The question is at which pressure the maximum zone-centre phonon frequency without LO shift of SiGe2 (C2/m) reaches 514 cm⁻¹, within 3 cm⁻¹. We answer it with Tersoff calculations in LAMMPS. The settings we can actually compute are 0, 2, 4 and 8 GPa, and no others.

The first calculation is at 0 GPa, and it gives 498 cm⁻¹.

The first run used a setting at the end of the range. Its result was too low. Only settings on one side remain. The next run uses 2 GPa. It gives 514 cm⁻¹. This is close enough to 514 cm⁻¹, within the tolerance. The search ends after two runs.